Among 9 crystals of three elements, I looked for one with a lattice thermal conductivity at 300 K of 146.1 W/(m K), within 2.0 W/(m K), calculating the lattice thermal conductivity at 300 K with PBEsol in VASP 6.6.1 for one candidate at a time.

The following table gives the transverse speed of sound of the candidates, taken from earlier calculations.

```
candidate,transverse speed of sound (km/s)
GaAlP2 (P3m1),3.838
B4PN3 (P-43m),8.978
Na8Se3S (Pm-3m),2.532
InTlSe2 (I4/mcm),1.427
Al3InSb4 (P-43m),2.382
Ca3BiN (Pm-3m),3.185
Ga5In3Sb8 (I-4m2),2.071
LiAlO2 (R-3m),5.673
K3TeF (Pm-3m),2.220
```

To choose the next candidate, I relied on earlier results for crystals of three elements: those with a higher transverse speed of sound mostly show a higher lattice thermal conductivity at 300 K.

The search began with LiAlO2, which gave 24.2 W/(m K).

To bring the value up, the next crystal needed a higher transverse speed of sound. I took B4PN3, with 8.978 km/s, and the result was 145.1 W/(m K).

This is the crystal I was looking for, so the search ends here.